The c-axis product of resistivity and mean free path of CoSn (P6/mmm) is to be brought to 5.405 ×10⁻¹⁶ Ω m², within 0.020 ×10⁻¹⁶ Ω m², by a suitable choice of pressure. The calculations use PBEsol in VASP. The choice is limited to 0, 5, 10 and 20 GPa, since these are the only settings at which runs can be made.

Starting at 0 GPa, the calculation gives 5.632 ×10⁻¹⁶ Ω m². The first run used a setting at one end of the available range, and its result was too high. Only settings on one side of it remain, so the next run uses 10 GPa, which gives 5.403 ×10⁻¹⁶ Ω m².

The target of 5.405 ×10⁻¹⁶ Ω m² is met at 10 GPa, with a value of 5.403 ×10⁻¹⁶ Ω m², after two runs. By interpolation between the runs, the setting for exactly 5.405 ×10⁻¹⁶ Ω m² is about 9.91 GPa.